This memo describes a search for the share of La replaced by Lu at which LaAlO3 (cubic perovskite) has a density of 6.6 g/cm³, within 0.1 g/cm³. Each run is a calculation with PBEsol in the unnamed plane-wave code. Only the settings 0, 25, 50, 75 and 100 % can be used for the calculations.

The search begins at 75 %. The result is 8.0 g/cm³.
The value is above the target. With only one run it is not yet clear which direction lowers it, so the next run is at 100 %, which gives 8.5 g/cm³.
Drawing a straight line through the last two results gives about 5 % for the target. The closest setting that can be run is 0 %. It gives 6.6 g/cm³.
With this result inside the tolerance, the search for 6.6 g/cm³ is complete after three runs.

The runs discussed so far are summarized below, in the sequence in which they were performed.

| share replaced (%) | density (g/cm³) |
|---|---|
| 75 | 8.0 |
| 100 | 8.5 |
| 0 | 6.6 |